Take AlNi (CsCl type). Which biaxial strain in the (001) plane gives it an in-plane stress of 1.050 GPa, to within 0.200 GPa? We'll find out by running PBEsol in SIESTA. The choices are -1.5, -0.75, +0.75 and +1.5 %. Those are the only settings we can run.

We start at +1.5 %. That gives 2.240 GPa.

Our value is too high. Because more stretching needs more tensile stress, the next step is +0.75 %. It gives 0.968 GPa.

That is inside the tolerance. We end the search after two runs.

Interpolated between the runs, the setting for exactly 1.050 GPa is about +0.798 %.